Using PBE in VASP, we calculate the electron affinity of 13 single layers one by one until one reaches 4.2 eV, within 0.1 eV. The crystal structures were relaxed beforehand with LDA, a different method from the one used for the values here.

For each candidate, the band gap is already known from previous calculations:

```
candidate  band gap (eV)
SnS2                1.64
SnSe2               0.81
WMoSe4              1.59
LiAlI4              1.57
FePS4               0.35
WMoSe3S             1.69
WMoS4               1.87
LiGaI4              0.77
ZrSeS               0.54
Hf3Se5S             0.50
GeS                 0.55
Sn2Se3S             0.81
WMo3Se2S6           1.81
```

Earlier data on single layers show a tendency that helps here. Those with a larger band gap mostly have a smaller electron affinity, and the next candidate is chosen accordingly. The first calculation, for WMoS4, gives an electron affinity of 3.9 eV. That is too low, so the next candidate has a smaller band gap: WMoSe4, with 1.59 eV. It gives 3.6 eV. Contrary to the rule of thumb, WMoSe4 takes the value further from the target. Clearly the band gap is not the only factor, and we go on. Since the result lies below the target, we turn to a crystal with a smaller band gap. This is SnSe2, at 0.81 eV, and it gives 5.1 eV. Because this is too high, we try LiAlI4, which has a larger band gap (1.57 eV), and obtain 4.2 eV. The search ends with this crystal, after four runs.